# Finding the biaxial strain in the (001) plane at which InBN2 (P-4m2) reaches a target volume per atom

At which biaxial strain in the (001) plane does the volume per atom of InBN2 (P-4m2) come to 9.91 Å³, within 0.01 Å³? This is determined with PBEsol in Quantum ESPRESSO 7.5. Computations were restricted to -1, -0.5, 0, +0.5 and +1 %.

Starting at 0 %, the result is 9.87 Å³. As stretching a crystal usually gives it more volume and the result so far is too low, the search moves to +1 %, giving 10.00 Å³. From a straight line through the last two results, the target lies at about +0.31 %. We run at +0.5 %, the nearest setting available, and obtain 9.94 Å³. The target of 9.91 Å³ falls between the results for 0 % and +0.5 %, two adjacent settings, and no available setting reaches it within tolerance. The closest run is +0.5 %, giving 9.94 Å³. Straight-line interpolation puts the target at roughly +0.29 %.